### Finding the pressure at which Si3Ge2SnC2 (Pm) reaches a given density

Aim: find the pressure at which Si3Ge2SnC2 (Pm) has a density of 5.73 g/cm³ (tolerance 0.04 g/cm³). Method: PET-OMAD-S, run in UPET. The available settings are 0, 5, 10, 15 and 20 GPa. No runs are possible between or beyond them.

Starting at 0 GPa gives 4.95 g/cm³. 10 GPa next, because the value is too low and pressure raises the density. Result: 5.37 g/cm³. From a linear estimate the target lies at about 18.6 GPa. The run at 20 GPa, as near as is available, gives 5.70 g/cm³. This is close enough to 5.73 g/cm³, so the search ends here, after three runs.